**Crystals of three elements and the search for a wanted minimum direct gap**

This section searches 12 crystals of three elements for a minimum direct gap of 0.826 eV, with a tolerance of 0.100 eV. We compute the minimum direct gap of one candidate after another with LDA in SIESTA 5.4.2. Before these calculations, we relax the crystal structures with HSE06+D3. The table below gives the known mean atomic mass of each candidate.

```
candidate  structure  mean atomic mass (u)
CdH6C2        P2_1/c                 15.83
ZnH6C2        P2_1/c                 10.61
H2C7S6           P-1                 18.56
MgH6C2        P2_1/c                  6.04
MoH3F3           R3m                 22.28
H6C8S           P2_1                  8.95
ZrHf4S10        C2/m                 75.05
H4C8N            P-1                  8.78
InGeTe3          R-3                114.05
TeH6C8          P2_1                 15.32
FeC5O5          C2/c                 17.81
H3C4S         P2_1/c                 10.39
```

The choice of the next candidate follows a trend seen in earlier results for crystals of three elements: a higher mean atomic mass mostly comes with a smaller minimum direct gap.

The first candidate is H3C4S, and its minimum direct gap comes out as 2.716 eV. Since the result exceeds the target, the next candidate has a higher mean atomic mass. We take ZrHf4S10 (75.05 u) and find 0.953 eV. The value lies above the target. We therefore choose InGeTe3, with a higher mean atomic mass of 114.05 u, and obtain 0.510 eV. After three runs, the search ends without a match. The results so far, together with the rule that guides the search, place the wanted crystal at a mean atomic mass between 75.05 u and 114.05 u, but none of the untried candidates falls in that range. The closest result belongs to ZrHf4S10, at 0.953 eV.